To find the pressure at which the lattice parameter a of ZrHf2TiO8 (R3m) is 3.5204 Å, within 0.0020 Å, I ran a series of calculations with PET-OMAD-S in UPET 0.3.1. The settings open to us are 0, 2, 4, 6 and 8 GPa, and no other values can be run.

The first setting was 0 GPa, with a result of 3.5362 Å.

The value so far was too high, and since pressure usually shortens the lattice parameters, the next setting had to lie on the side that corrects this. I chose 2 GPa, which gave 3.5276 Å.

The last two runs, joined by a straight line, point to about 3.7 GPa. I ran the nearest setting available, 4 GPa, which came out at 3.5192 Å.

Since this lies within the tolerance, the search was complete after three runs.